Which of 11 indium-doped crystals that contain oxygen has a change in volume per atom of 0.957 %, within 0.090 %? Candidates are calculated one at a time with MACE-MPA-0 in MACE. Distances to the site's neighbours for each candidate, from earlier calculations:

| candidate | crystal structure | defect | mean distance to neighbours (Å) |
|---|---|---|---|
| Zn2Al3GaO8 | R-3m | In-doped, cell of 28 atoms | 2.0558 |
| TiMn2SnO6 | R3 | In-doped, cell of 40 atoms | 2.2044 |
| Zn2GeSnO6 | R3 | In-doped, cell of 40 atoms | 2.1006 |
| BaZrO3 | cubic perovskite | In-doped, cell of 40 atoms | 2.1891 |
| AlAgO2 | R-3m | In-doped, cell of 28 atoms | 2.1596 |
| ZnCd3O4 | P-43m | In-doped, cell of 32 atoms | 2.1077 |
| ZnSiO3 | R3m | In-doped, cell of 35 atoms | 2.1874 |
| Ba2ZrNbO6 | P4/mmm | In-doped, cell of 40 atoms | 3.0567 |
| HfNbO4 | P-4m2 | In-doped, cell of 24 atoms | 2.3426 |
| MgCdSn2O6 | R3 | In-doped, cell of 40 atoms | 2.2015 |
| ScTaPb2O6 | Amm2 | In-doped, cell of 40 atoms | 2.2823 |

Within indium-doped crystals that contain oxygen, earlier results mostly pair a larger distance to the site's neighbours with a smaller change in volume per atom. The selection follows this. The search starts with In-doped ScTaPb2O6, whose change in volume per atom comes out at −0.134 %. With the value too low, In-doped Zn2Al3GaO8 comes next for its smaller distance to the site's neighbours of 2.0558 Å, and it gives 1.796 %. The two most recent results, joined by a straight line, point to a distance to the site's neighbours of roughly 2.1543 Å. In-doped AlAgO2, with 2.1596 Å, is the nearest remaining candidate, and its calculation gave 4.318 %. Moving on, since the result for In-doped AlAgO2 went away from the target and does not fit the tendency. The distance to the site's neighbours does not settle everything. With the value too high, In-doped TiMn2SnO6 comes next for its larger distance to the site's neighbours of 2.2044 Å, and it gives 0.961 %. Found it. This crystal meets the tolerance after four runs.